The exercise asked which of 15 crystals that contain calcium had a minimum direct gap of 4.4 eV, within 0.2 eV. The minimum direct gap was calculated with r2SCAN in the unnamed plane-wave code, one candidate at a time. We took the crystal structures as previously relaxed with PBE.

We already had the mean atomic mass for all candidates, as shown in the table.

```
candidate	mean atomic mass (u)
BaCaCd4Sb4 (P2/m)	111.4
CaMg2HgSe4 (R3m)	75.6
CaMg2HgO4 (R3m)	44.2
CaMg2HgS4 (R3m)	52.2
SrCaNCl (R3m)	44.3
CaZn4CdO6 (Cm)	42.5
CaMnO2 (I4_1/amd)	31.8
SrCaTi2O6 (Pmm2)	31.9
CsCaLiF4 (P4/mmm)	36.6
Ca2BiBr (P-6m2)	92.3
Ca2TaBiO6 (I4/m)	56.6
NaCaAsO4 (Pnma)	28.9
CaGe2O5 (P-1)	33.2
CaMnS2 (I4_1/amd)	39.8
CaMnSe2 (I4_1/amd)	63.2
```

Among crystals that contain calcium, earlier results showed that the minimum direct gap was mostly smaller where the mean atomic mass was higher. The search followed this trend.

For the first candidate, CaMnS2, the calculation gave 2.1 eV.

Since the value was below the target, the search moved to a lower mean atomic mass with NaCaAsO4, at 28.9 u, which gave 4.3 eV.

This crystal fell within the tolerance, so the search was complete after two runs.